## Steering TiReS4 (P-3m1) towards a target density through the pressure

Our target is a density of 5.558 g/cm³ for TiReS4 (P-3m1), within 0.020 g/cm³, and the setting to vary is the pressure. Each run is a rev-vdW-DF2 calculation in VASP 6.6.1. The choice is limited, as the calculations can be carried out only at 0, 1, 2, 3 and 4 GPa.

We begin at 3 GPa, which yields 5.797 g/cm³.

At this point the value is too high. It is well established that pressure raises the density, so 1 GPa is the sensible next step. It gives 5.557 g/cm³.

That is within the tolerance, so the search stops here.

Exactly 5.558 g/cm³ would come at roughly 1.01 GPa, to judge by interpolating between the runs.